We look for the biaxial strain in the (100) plane that brings the mean nearest-neighbour distance of GaIn3S4 (Cm) to 2.450 Å (tolerance 0.002 Å), calculating with PET-OMat-S+D3(BJ) in UPET 0.3.1. Runs are only possible at the settings -2, -1, 0, +1 and +2 %.

Starting at +1 %, the result is 2.469 Å. So far the result is too high. It is known that stretching a crystal usually moves its atoms apart, so 0 % is the next setting to try. It gives 2.460 Å. A straight line through the two latest runs hits the target near −1.1 %, so the next run is at −1 %. It gives 2.451 Å. This matches the target of 2.450 Å within tolerance. The search stops after three runs.